We are looking for a crystal among 11 crystals of space group F-43m that contain rhodium whose formation energy is -0.2203 eV/atom to within 0.0200 eV/atom. The formation energy is calculated for one candidate after another, using PBEsol in VASP 6.6.1. The mean atomic mass is already known for every candidate and is listed in the table below.

```
candidate  mean atomic mass (u)
TiNbRh4                      92
AlNiRhRu                     72
MnNiRhGe                     72
CdPtRhBi                    155
NaPtRhBi                    132
Li2GaRh                      47
MnCoRhGe                     72
FeCuRh4S8                    56
LiMgRhSn                     63
FeNi2Rh                      69
AlCuAgRh                     75
```

For crystals of space group F-43m that contain rhodium, earlier results show that the mean atomic mass and the formation energy mostly rise together, so that a higher mean atomic mass goes with a higher formation energy. We used this trend to pick the next candidate.

The first candidate is CdPtRhBi, and its formation energy comes out as -0.0330 eV/atom. That lies above the target, so we move to NaPtRhBi, which has a lower mean atomic mass of 132 u. The calculation gives 0.0413 eV/atom. Against the rule of thumb, NaPtRhBi takes us further from the target. The mean atomic mass is clearly not the whole story, but the search goes on. We need to bring the value down, so the next crystal should have a lower mean atomic mass. We pick AlCuAgRh (75 u) and get -0.2273 eV/atom. That matches the target of -0.2203 eV/atom, and so this crystal is the one sought. The search took three runs in total.